# Target Grüneisen parameter: a search over crystals that contain chromium

The aim is to find, among 12 crystals that contain chromium, one with a Grüneisen parameter of 1.51 ± 0.01. Candidates are calculated one by one with PBEsol in VASP. The table below lists the formation energy of each candidate from earlier calculations.

```
candidate  structure  formation energy (eV/atom)
CaCrO4      I4_1/amd                      -2.452
V3Cr           Fm-3m                      -0.037
Cr2B          I4/mcm                      -0.419
CrW3           Fm-3m                       0.061
CrSi2         P6_422                      -0.470
VCr3           Fm-3m                      -0.069
CrSi2         P6_222                      -0.470
CrB             Cmcm                      -0.575
Cr3Mo          Fm-3m                       0.064
Cr3Ge          Pm-3n                      -0.174
Cr3W           Fm-3m                       0.066
VCr        CsCl type                      -0.087
```

The choice is guided by earlier results for crystals that contain chromium. In these, the Grüneisen parameter is mostly larger where the formation energy is higher. Cr2B is calculated first. The Grüneisen parameter is 1.58. The result exceeds the target. We move to CrSi2 (P6_422), with a lower formation energy of -0.470 eV/atom, and get 1.65. Contrary to the rule of thumb, the result for CrSi2 (P6_422) moved away from the target. The formation energy is not the only factor here. We go on. To bring the value down, a crystal with a lower formation energy is chosen. This is CrB (-0.575 eV/atom), which gives 1.51. This crystal is the one that was looked for.